# Target pressure for Ti (hcp): a search over biaxial strain in the plane normal to [001]

I search for the biaxial strain in the plane normal to [001] that brings the pressure of Ti (hcp) to -1.4 GPa ± 0.6 GPa, calculating with r2SCAN in the unnamed plane-wave code. Runs are available at -4.16, -3.64, -2.07, -1.73, -1.23, +0.97, +2.28, +3.48, +3.79 and +4.66 % and at no other settings.

I start at +2.28 % and obtain -3.1 GPa. My current result is too low, and stretching a crystal lowers the pressure in it. I therefore chose +0.97 % and obtained -1.4 GPa. This meets the target within the tolerance, which ends the search after two runs.